How we set the density of HfSnPb2O6 (P4/m) by changing the biaxial strain in the (001) plane

What we set out to find was the biaxial strain in the (001) plane that brought the density of HfSnPb2O6 (P4/m) to 10.021 g/cm³ within 0.020 g/cm³, using PBEsol calculations in VASP. Only the settings -2.25, -1.5, -0.75 and 0 % are admissible for the calculations.

At 0 %, the starting point, the calculation gave 9.886 g/cm³. At this point the value was too low. We knew that stretching a crystal usually lowers its density, so we moved to −1.5 %, which gave 10.072 g/cm³. The linear estimate from the last two runs put the target at about −1.09 %, so we went to −0.75 %, the nearest available setting. That gave 9.980 g/cm³. So the search ended without a setting that hit 10.021 g/cm³. The results for −1.5 % and −0.75 % sat on either side of it, and no setting lay between those two. Neither was within the tolerance. The nearer was −0.75 %, giving 9.980 g/cm³. By linear interpolation the target would have been reached at about −1.08 %.